## Which of the films that contain indium has the wanted surface energy

Question: which of these 11 films that contain indium reaches a surface energy of 0.408 J/m², within 0.040 J/m²? I answer it by calculating candidates one by one with PBE in the unnamed plane-wave code.

For each candidate I already know the mean nearest-neighbour distance from earlier calculations:

| candidate | crystal structure | film | mean nearest-neighbour distance (Å) |
|---|---|---|---|
| In3AsP2(11-20) | P3m1 | 6.4 Å | 2.5797 |
| GaInAsN(11-20) | R3m | 3.8 Å | 2.0632 |
| In3Ni2(0001) | P-3m1 | 10.7 Å | 2.6633 |
| GaInSbAs(11-20) | R3m | 8.8 Å | 2.6038 |
| GaIn4Bi3As2(100) | I-4m2 | 9.2 Å | 2.7620 |
| Y2ScInN4(100) | I-4m2 | 7.2 Å | 2.3019 |
| Ga2InAs3(100) | Imm2 | 4.1 Å | 2.4672 |
| Y2Sc2InN5(100) | C2/m | 9.6 Å | 2.1595 |
| AlInO3(11-20) | R3m | 6.6 Å | 1.8919 |
| Ga3InN4(010) | Cm | 8.3 Å | 1.9467 |
| InSb(110) | zinc blende | 14.1 Å | 2.8598 |

I choose using a trend from earlier results for films that contain indium: where the mean nearest-neighbour distance is larger, the surface energy is mostly lower. My first choice is Ga3InN4(010), which gives 1.395 J/m². The value is too high, so the next candidate is Ga2InAs3(100), with a larger mean nearest-neighbour distance of 2.4672 Å. It yields 0.396 J/m². This crystal meets the requirement, and the search ends.